This search determined the strain along [001] under uniaxial stress at which the minimum direct gap of MgZn2Se3 (Imm2) equalled 1.610 eV within 0.007 eV, using WC in SIESTA. The runs were restricted to the following settings: 0, +1.5, +3 and +4.5 %.

The search began at 0 %, where the calculation gave 1.692 eV. At the outermost setting, the first run had returned a value above the target. The search continued on the one remaining side with +1.5 %, which gave 1.653 eV. A linear estimate from the last two runs gave about +3.2 %, and the calculation was therefore made at +3 %, the nearest setting, yielding 1.606 eV. With this value inside the tolerance, the search was complete after three runs.